Among 8 crystals that contain lithium, we look for one with a maximum zone-centre phonon frequency without LO shift of 276 cm⁻¹, to within 10 cm⁻¹. Each candidate is calculated in turn, with PBEsol+D3(BJ) in SIESTA. For each candidate we already know the mean atomic mass, shown in the table below.

```
candidate,structure,mean atomic mass (u)
Li2S,antifluorite,15.31
Li4SO,P-43m,12.64
LiGaO2,P4/mmm,27.17
Li3SbO4,P-43m,25.82
LiCuS,half-Heusler,34.18
Li2CdSnS4,I-42m,46.66
Li2O,antifluorite,9.96
LiBiBr2Cl2,Cmmm,74.44
```

Earlier results give a guide for crystals that contain lithium: when the mean atomic mass is higher, the maximum zone-centre phonon frequency without LO shift is mostly lower. The first candidate is Li4SO, and its maximum zone-centre phonon frequency without LO shift comes out as 764 cm⁻¹. Since the result is above the target, we pick Li2CdSnS4, with a higher mean atomic mass of 46.66 u. Result: 450 cm⁻¹. Too high, so we move to a higher mean atomic mass and try LiBiBr2Cl2 (74.44 u), which gives 275 cm⁻¹. That is within the tolerance, so the search is over.